### Finding a crystal with a set minimum direct gap among sheets that contain thallium

The task is to pick out, from 9 sheets that contain thallium, a crystal whose minimum direct gap is 1.945 eV within 0.050 eV. Candidates are run one after another with r2SCAN in VASP 6.6.1. Table of mean nearest-neighbour distances for the candidates, taken from earlier calculations:

| candidate | form | mean nearest-neighbour distance (Å) |
|---|---|---|
| GaTlSeS | single layer | 2.53 |
| Tl2Se | single layer | 3.02 |
| Tl2Pt4Bi3Cl3 | single layer | 2.65 |
| TlBr | single layer | 3.08 |
| Tl2Pt4Bi3I3 | single layer | 2.76 |
| Tl2Pt4Bi3Br3 | single layer | 2.71 |
| Tl2O | parallel, Tl over O | 2.54 |
| Tl2S | single layer | 2.91 |
| Ga3Tl3Te2Se4 | single layer | 2.58 |

Guide for the search: among sheets that contain thallium, the mean nearest-neighbour distance and the minimum direct gap have mostly risen together in earlier results, a larger mean nearest-neighbour distance going with a larger minimum direct gap. Began with Tl2Pt4Bi3I3 and got 1.406 eV. Too low, so next a crystal with a larger mean nearest-neighbour distance: Tl2S (mean nearest-neighbour distance 2.91 Å), which gives 1.967 eV. This is the crystal sought (target 1.945 eV). Search stopped after two runs.